Among 11 chlorine-doped crystals, we look for one with a substitution energy of 5.859 eV ± 0.200 eV. Candidates are calculated one by one with PBE in CP2K 2026.2.

Known changes in volume per atom from earlier calculations, one per candidate:

```
candidate   crystal structure                                                               defect  change in volume (%)
SnSiO4                   Cmmm                                           Cl-doped, cell of 24 atoms                  8.08
Ge2SnTe2Se               P3m1                                           Cl-doped, cell of 24 atoms                 -0.84
PbS                    I4/mmm  Cl-doped, −0.5% biaxial strain in the (001) plane, cell of 32 atoms                  0.43
RbSn2AsBr2              P-6m2                                           Cl-doped, cell of 24 atoms                 -0.90
SnPbSeS                  Pmm2                                           Cl-doped, cell of 32 atoms                  0.42
PbSbS2Br                 C2/m                                           Cl-doped, cell of 30 atoms                  2.38
Pb3TeS2                 P-3m1                                           Cl-doped, cell of 24 atoms                 -0.67
Sr2ZrTiO6                I4/m                                           Cl-doped, cell of 40 atoms                  3.17
La2O3                   P-3m1                                           Cl-doped, cell of 30 atoms                  3.90
HfTiN2                 P4/mmm    Cl-doped, +2% biaxial strain in the (001) plane, cell of 32 atoms                  1.17
Mg3CdO4                P4/mmm    Cl-doped, −1% biaxial strain in the (001) plane, cell of 32 atoms                 12.27
```

In earlier results on chlorine-doped crystals, the substitution energy was mostly higher for those with a larger change in volume per atom. This trend guides the choice.

1. The first calculation, for Cl-doped Pb3TeS2, gives a substitution energy of -0.504 eV.
2. The last result is below the target, so Cl-doped SnSiO4 follows, whose change in volume per atom of 8.08 % is larger. It yields 5.733 eV.

That matches the target of 5.859 eV, and the search among the crystals stops here.